To identify which of 9 crystals that contain tellurium has a maximum zone-centre phonon frequency without LO shift of 268.47 cm⁻¹ within 7.00 cm⁻¹, we compute the maximum zone-centre phonon frequency without LO shift of individual candidates sequentially with AM05 in VASP.

For each candidate, the mean nearest-neighbour distance has been determined in earlier calculations. These values are collected below.

| candidate | structure | mean nearest-neighbour distance (Å) |
|---|---|---|
| AlCuTe2 | P3m1 | 2.56 |
| AlAgTe2 | P3m1 | 2.73 |
| MgTe | wurtzite | 2.80 |
| Mg3ZnTe4 | P-43m | 2.71 |
| HgTe | zinc blende | 2.83 |
| CdTe | wurtzite | 2.82 |
| Ge2TeSe | P4/mmm | 2.88 |
| SnPb3Te4 | C2/m | 3.19 |
| SrMgTe2 | P4/mmm | 3.17 |

For crystals that contain tellurium, prior data suggest that the mean nearest-neighbour distance and the maximum zone-centre phonon frequency without LO shift move in opposite directions: a larger mean nearest-neighbour distance mostly coincides with a lower maximum zone-centre phonon frequency without LO shift. This relation is used to guide the search.

The first candidate is SnPb3Te4, with a calculated maximum zone-centre phonon frequency without LO shift of 107.48 cm⁻¹. With the result too low, HgTe is selected for its smaller mean nearest-neighbour distance (2.83 Å). Its calculated value is 105.15 cm⁻¹. For HgTe, the value departed from the target against expectation, so the mean nearest-neighbour distance alone does not determine the outcome. The search proceeds nonetheless. With the result too low, Mg3ZnTe4 is selected for its smaller mean nearest-neighbour distance (2.71 Å). Its calculated value is 269.10 cm⁻¹. This crystal is therefore the one sought, and the search ends after three runs.